I look among 11 crystals that contain selenium for one with a density of 5.97 g/cm³, within 0.10 g/cm³. Each candidate is calculated separately with rVV10 in the unnamed plane-wave code. Below is the mean atomic mass of all candidates, known before the search.

| candidate | structure | mean atomic mass (u) |
|---|---|---|
| CdGeSe3 | R3m | 84.4 |
| Ga2Se5 | C2/m | 76.3 |
| Ge4Sn4TeSe7 | Pm | 90.4 |
| NbSe2 | P-3m1 | 83.6 |
| NiGeSe2 | P4mm | 72.3 |
| Ta2Mo2Te7Se | Pm | 127.2 |
| Ga4Se3S | Cm | 68.5 |
| PtWSe4 | P3m1 | 115.8 |
| Ge2SnPbSe4 | Pm | 98.4 |
| H16Se2C11 | P-1 | 10.6 |
| MoSe2 | R3m | 84.6 |

In earlier results for crystals that contain selenium, the mean atomic mass and the density mostly rise together: a higher mean atomic mass usually means a higher density. I let this guide the search.

For Ga4Se3S, the first candidate, I get a density of 4.58 g/cm³. Too low. The next candidate should have a higher mean atomic mass, so I pick Ge2SnPbSe4 (98.4 u), which gives 5.99 g/cm³. It matches the target of 5.97 g/cm³ within the tolerance, so this is the crystal I was looking for.